**Finding the biaxial strain in the (100) plane that gives ScPb2SbO6 (Imm2) the wanted effective hole mass**

The target is an effective hole mass of 0.63 mₑ for ScPb2SbO6 (Imm2), within 0.01 mₑ, and the setting to be found is the biaxial strain in the (100) plane. All runs use LDA in CP2K. Only the settings -2.4, -1.6, -0.8 and 0 % can be used for the calculations.

The search begins at 0 %. The result is 0.67 mₑ.
The starting setting sat at the edge of what is available, and the value it produced is too high. That leaves only settings on one side. Running −1.6 % next gives 0.60 mₑ.
From the last two runs, a linear estimate places the target near −0.91 %. The run at −0.8 %, the nearest available setting, gives 0.63 mₑ.
The value falls within the tolerance of the target, which completes the search in three runs.